# Worked example: the isotropic strain at which SiO2 (P3_221) reaches a given minimum direct gap

At what isotropic strain does the minimum direct gap of SiO2 (P3_221) reach 6.09 eV, to within 0.01 eV? We answer this with calculations using PBE in the unnamed code. Only the settings -2.25, -1.5, -0.75 and 0 % can be computed. Intermediate values are not available.

The first run, at 0 %, gives 6.01 eV.

With the first run made at a limit of the range and its value too low, settings on only one side are left for consideration. −0.75 % is selected next. The result is 6.05 eV.

From a linear estimate, about −1.50 % should hit the target. The closest available setting is −1.5 %, and its result is 6.09 eV.

That result is close enough to the target of 6.09 eV, and the search ends after three runs.